# Crystals of space group Pm screened for a target band gap

From a set of 15 crystals of space group Pm, a crystal with a band gap of 2.6 eV (tolerance 0.1 eV) is sought. The calculations are carried out with r2SCAN in the unnamed plane-wave code, for one candidate at a time. The following table lists the candidates together with their mean atomic mass, which is already known.

```
candidate      mean atomic mass (u)
Si2SnN4                          33
Li4Cd2GeSnS8                     44
Ta7NbC2N2                       118
Y7ScO12                          43
CsRb3Pb4Br12                    109
TaNbBi2O10                       61
Zr3HfSi3Ge                       76
Zr2HfSiO8                        43
AlGa2SbAs2                       73
Si4Ge3SnPb3C5                    71
Zr2HfTiSi3Ge                     71
Cd3Ni2AgPtSn3                   111
MgZn3Se4                         67
Si4GeSnC2                        41
Ca4Cl5F3                         33
```

In earlier results for crystals of space group Pm, those with a higher mean atomic mass have, for the most part, a smaller band gap. The selection of candidates takes this into account. The search begins with Ta7NbC2N2, for which the calculated band gap is 0.0 eV. Too low. The search turns to Zr3HfSi3Ge, whose mean atomic mass of 76 u is lower, and finds 0.0 eV. With the value too low, Si2SnN4 is chosen next for its lower mean atomic mass of 33 u. The calculation returns 2.6 eV. This crystal therefore meets the target of 2.6 eV within the tolerance and is the one sought.